**Searching among crystals that contain aluminium for a crystal with a set minimum direct gap**

Goal: one of 11 crystals that contain aluminium with a minimum direct gap of 3.99 eV, within 0.10 eV. Candidates are calculated singly with HSE06@PBE in GPAW 26.7.0. The crystal structures used here had been relaxed beforehand with r2SCAN.

The candidates and their known mean atomic mass are as follows.

| candidate | mean atomic mass (u) |
|---|---|
| Al2CdTe4 (I-4) | 96.68 |
| Al3SbAsP (P3m1) | 51.43 |
| CsRbAl2Cl6 (F-43m) | 48.50 |
| BaCa3Nb2Al2O12 (I4mm) | 34.47 |
| La2LuAl3O9 (Cmmm) | 45.18 |
| BaZrAl2O6 (P4/mmm) | 37.85 |
| YAlO3 (Cm) | 32.78 |
| Al3B5N8 (Cm) | 15.44 |
| GaAl3As4 (Cm) | 56.29 |
| Al3AsP2 (P3m1) | 36.30 |
| Li3AlGa2Se3S3 (Cm) | 43.36 |

For crystals that contain aluminium, earlier results link a higher mean atomic mass to a lower value of minimum direct gap in most cases. I pick candidates with this in mind.

My first run is for Li3AlGa2Se3S3, and the result is 1.90 eV. Since this falls short, the next candidate should have a lower mean atomic mass. I choose Al3B5N8, at 15.44 u, and get 4.68 eV. The result is above the target. Next is YAlO3, with a higher mean atomic mass of 32.78 u, which gives 4.15 eV. Linear estimate from the last two runs: a mean atomic mass of about 38.01 u. Of those left, BaZrAl2O6 (37.85 u) is nearest and gives 4.06 eV. The result lies within the tolerance, so this crystal is the one sought.